The transverse strain of VS (Pnma) as a function of the strain along [100] under uniaxial stress

To find the strain along [100] under uniaxial stress that brings the transverse strain of VS (Pnma) to 0.58 % within 0.06 %, a series of SevenNet-l3i5 calculations was run in SevenNet. Calculations are, however, available only at -1.6, -0.8, +0.8 and +1.6 %, so the answer must be drawn from these settings alone.

The first run, at +1.6 %, gives -0.57 %. It is known that a crystal that is stretched in one direction usually shrinks across it. As the result obtained so far is too low, the search moves accordingly to +0.8 %, where the value is -0.28 %. On a linear estimate, the target should be met at approximately -1.57 %. The closest setting on offer is -1.6 %, and there the result is 0.58 %. This agrees with the target of 0.58 % to within the tolerance, and the search ends after three runs.